# Finding the strain along [11-20] under uniaxial stress at which WMoSe4 (P-3m1) reaches a target minimum direct gap

Question: at which strain along [11-20] under uniaxial stress does the minimum direct gap of WMoSe4 (P-3m1) reach 1.30 eV, within 0.01 eV? Calculations with PBE+D3(BJ) in GPAW answer it. Runs are possible only at -1.2, 0, +1.2 and +2.4 %.

The first run, at +1.2 %, gives 1.25 eV.

That is too low. One run does not show which way to go, so a second run follows at −1.2 %. It gives 1.35 eV.

A linear estimate places the target at about 0.0 %. Since 0 % is the nearest available setting, the next run uses it and gives 1.30 eV.

With this result inside the tolerance, the search ends. It takes three runs in all.